**BaTiO3 (cubic perovskite): the biaxial strain in the (111) plane that gives a chosen density**

The density of BaTiO3 (cubic perovskite) is to be brought to 6.04 g/cm³, within 0.02 g/cm³, by choosing the biaxial strain in the (111) plane. The calculations use GPAW 26.7.0 with PBE. Calculations can be done at -1.2, 0, +1.2 and +2.4 % and at no other setting.

The first value, obtained at 0 %, is 5.92 g/cm³. It is known that stretching a crystal usually lowers its density. With the current value too low, the search continues at -1.2 %, which yields 6.03 g/cm³. The result lies close enough to 6.04 g/cm³, so the search stops after two runs.